Which of these 10 crystals that contain caesium has an electronic permittivity of 4.6, within 0.1? To find out, I calculate the electronic permittivity for one candidate at a time with PBEsol in VASP 6.6.1.

We already have the band gap of each candidate from earlier calculations. I have listed them here:

```
candidate,structure,band gap (eV)
CsRbO2,Imm2,1.752
CsCdI2Br,Pmmm,1.319
CsKS3,Cmc2_1,1.394
CsO,P-62m,1.883
CsB3H3,Fm-3m,4.115
CsCdAs3O6,R3,2.489
Cs2GeCl6,Fm-3m,2.177
Cs2NaScI6,Fm-3m,2.212
Cs2S,P6_3/mmc,2.184
CsKF2,P4/mmm,5.011
```

The choice was guided by earlier results for crystals that contain caesium, where those with a larger band gap mostly had a lower electronic permittivity.

Starting with CsKF2, the result was 2.2.

That is too low, so the next candidate has a smaller band gap: CsKS3, with 1.394 eV. It gave 4.2.

Too low, so the search moved to a smaller band gap. The next candidate, CsCdI2Br with 1.319 eV, gave 4.6.

That matches the target of 4.6 within the tolerance, so this is the crystal I was looking for. It took three runs to find it.